For YAl (CsCl type), we want the share of Y replaced by Ni that gives a lattice parameter a of 3.4491 Å within 0.0400 Å. Calculations with PBEsol in Quantum ESPRESSO 7.5 settle this. Runs are possible only at the following settings: 0, 25, 75 and 100 %.

Starting at 75 %, we get 3.0880 Å. We are below the target and cannot yet tell which way to move, so we run at 0 %. The result is 3.5631 Å. From the last two runs, a linear estimate places the target at about 18 %. At 25 %, the nearest available setting, we obtain 3.4494 Å. This is within the tolerance, so the search ends here.